# Tuning the density of Na2O (antifluorite) by share of O replaced by S

We want to find the share of O replaced by S at which Na2O (antifluorite) has a density of 1.97 g/cm³, to within 0.03 g/cm³. The calculations are done with PET-OMAD-S in UPET. Each run must use one of the settings 0, 25, 75 and 100 %. Other settings are not available.

The starting point is 25 %, with a result of 2.24 g/cm³. This is too high, and one point alone does not tell us which way to move. The second run, at 0 %, gives 2.42 g/cm³. From a linear estimate through the two most recent runs, the target should lie at about 63 %. The next run is at 75 %, the nearest available setting, and gives 1.98 g/cm³. The result is within the tolerance, which completes the search. In total we made three runs.

The following table summarises the runs in the sequence in which they were performed.

| share replaced (%) | density (g/cm³) |
|---|---|
| 25 | 2.24 |
| 0 | 2.42 |
| 75 | 1.98 |